### Searching point defects in crystals that contain aluminium for a wanted substitution energy

Among 11 point defects in crystals that contain aluminium, we look for one whose substitution energy comes to 4.78 eV, with a tolerance of 0.20 eV. We compute the substitution energy candidate by candidate, using SevenNet-l3i5+D3(BJ) in SevenNet.

Earlier calculations supply the change in volume per atom for all candidates, and I list them here.

```
candidate   crystal structure                                                                defect  change in volume (%)
Sc3AlInN5                 R3m                                            Hg-doped, cell of 40 atoms                 2.718
AlGa2SbP2                Imm2  Ge-doped, −2.25% biaxial strain in the (001) plane, cell of 30 atoms                 0.149
GaAl3N4                 Pm-3m                                             C-doped, cell of 32 atoms                 0.234
Sc3Al2N5                 R-3m                                             S-doped, cell of 40 atoms                 3.330
AlN                  wurtzite  Ge-doped, +2.4% biaxial strain in the (0001) plane, cell of 48 atoms                 2.396
AlGaSbP                   R3m                                             S-doped, cell of 28 atoms                 0.410
Al2Ga3InN6               P3m1                                            Hg-doped, cell of 48 atoms                 1.598
AlAs              zinc blende                                            Si-doped, cell of 32 atoms                -0.512
AlInO3                    R32                                            Zn-doped, cell of 40 atoms                 1.653
YScAlN3                    Cm                                            Ti-doped, cell of 24 atoms                -1.058
Al3Ga2InP6                 Cm                                            Zn-doped, cell of 36 atoms                -0.121
```

Earlier results show a trend for point defects in crystals that contain aluminium. When their change in volume per atom is larger, their substitution energy is mostly higher as well, so I let this guide the choice. The search opens with Ge-doped AlN, which gives 7.30 eV. Since the last value is too high, the next candidate is S-doped AlGaSbP, with a smaller change in volume per atom of 0.410 %. We obtain -0.26 eV. A straight line through the last two results places the target at a change in volume per atom of about 1.734 %. Of the remaining candidates, Zn-doped AlInO3 comes closest (1.653 %), and it gives 4.83 eV. That is close enough to 4.78 eV, and the search ends with this crystal.